The aim is to find, among 13 crystals of space group P-31m, one with a band gap of 3.05 eV (tolerance 0.09 eV). Candidates are calculated one by one using HSE06@PBE in GPAW. The crystal structures had been relaxed beforehand with PBEsol, not with the method used for these calculations.

The candidates and their previously known mean atomic mass are listed here.

```
candidate,mean atomic mass (u)
Tl2MoO6,66.7
Ta2PbO6,73.9
In2MoO6,46.8
PbSb2O6,60.7
BaSb2O6,53.0
Al5GaAg6O12,43.5
SrPbSb4O12,54.1
CaSb2O6,42.2
CaLiAlF6,20.9
Li2ZrF6,24.3
SrCaSb4O12,44.8
Nb2PbO6,54.3
CdPbSb4O12,55.5
```

For crystals of space group P-31m, earlier results link a higher mean atomic mass to a smaller band gap in most cases, so candidates were chosen with this in mind.

The first candidate is CaLiAlF6, with a band gap of 4.95 eV. As the result exceeds the target, the next candidate has a higher mean atomic mass. CaSb2O6 (42.2 u) yields 4.59 eV. To bring the value down, a candidate with a higher mean atomic mass is needed. CdPbSb4O12, whose mean atomic mass is 55.5 u, gives 2.97 eV. The result lies within the tolerance, which makes this the crystal being looked for.